This section describes a search for the biaxial strain in the (0001) plane that brings the minimum direct gap of BaTiO3 (R3m) to 5.097 eV, within 0.010 eV. All runs use GLLB-SC in GPAW 26.7.0. The atomic positions and cell parameters were fixed at the result of a preceding relaxation with PBE. Calculations are available only at the following settings: -1.6, -0.8, 0, +0.8 and +1.6 %.

At 0 %, the starting point, the calculation returns 4.982 eV. The value falls short of the target, but one run alone does not indicate the direction of change. A second calculation at -0.8 % gives 4.910 eV. Fitting a straight line to the two most recent runs gives an estimate of about +1.28 %. The nearest setting that can be used is +1.6 %, where the result is 5.096 eV. This is sufficiently close to 5.097 eV, and the search concludes at this point.